This search looks for the pressure at which HfB2 (P6/mmm) has a density of 11.930 g/cm³, within 0.030 g/cm³. Each run uses MS2 in GPAW 26.7.0. Runs are available only at 0, 4, 8, 12 and 16 GPa.

Starting at 0 GPa, the calculation gives 11.358 g/cm³.
So far the result is too low. Because pressure raises the density, the search moved to 4 GPa. That run gave 11.524 g/cm³.
A straight line through the last two runs reaches the target at about 13.8 GPa. The nearest available setting is 12 GPa. It gives 11.839 g/cm³.
A linear estimate from the last two runs puts the target near 14.3 GPa. The closest setting is 16 GPa, which gives 11.986 g/cm³.
The settings 12 GPa and 16 GPa are neighbours. The target of 11.930 g/cm³ lies between their results. Neither result is within the tolerance. The closer one is 16 GPa, with 11.986 g/cm³. A straight line between the two results reaches the target at about 14.5 GPa.